I looked for the pressure at which NaCl (rock salt) has a bulk modulus of 31.0 GPa, within 2.0 GPa. The runs used PBEsol in Quantum ESPRESSO 7.5. The calculations can only be done at 0, 2, 4 and 6 GPa, so those are the values to pick from.

At 2 GPa, the result was 35.0 GPa.

The value was too high. With one point I didn't know the direction, so I tried 0 GPa. That gave 25.8 GPa. No setting hits the target. 0 GPa and 2 GPa sit next to each other, and 31.0 GPa falls between their results. Neither is close enough. The best is 2 GPa at 35.0 GPa. Linear interpolation puts the target at about 1.1 GPa.